At which strain along [0001] under uniaxial stress does LaLuO3 (P3m1) reach a uniaxial stress of -1.6 GPa, within 0.2 GPa? This is answered with PBE calculations in Quantum ESPRESSO. Only the settings -1.6, -0.8, +0.8 and +1.6 % are available for calculation.

Run 1 is at +1.6 % and gives 1.6 GPa. The search has so far given a value that is too high. We used the fact that more stretching needs more tensile stress to choose the next setting. That setting is +0.8 %. The result is 0.8 GPa. Drawing a straight line through the last two runs gives about -1.60 %. At -1.6 %, the nearest available setting, the result is -1.7 GPa. This is within the tolerance. The search is complete.

All runs described above are collected in the following table in chronological order.

| strain (%) | uniaxial stress (GPa) |
|---|---|
| 1.6 | 1.6 |
| 0.8 | 0.8 |
| -1.6 | -1.7 |